This search looks for the biaxial strain in the (001) plane that brings the mean nearest-neighbour distance of FeHO2 (Pnma) to 1.415 Å, within 0.001 Å, using PBE in VASP. Calculations are available at -0.75, 0, +0.75 and +1.5 % and at no other settings.

The first run, at 0 %, gives 1.409 Å.

Current result too low, and stretching a crystal usually moves its atoms apart, so the search moves to +1.5 %. Result: 1.424 Å.

Drawing a straight line through the last two results puts the target near +0.60 %. Next run at +0.75 %, the nearest available, gives 1.415 Å.

This is within the tolerance, so the search ends.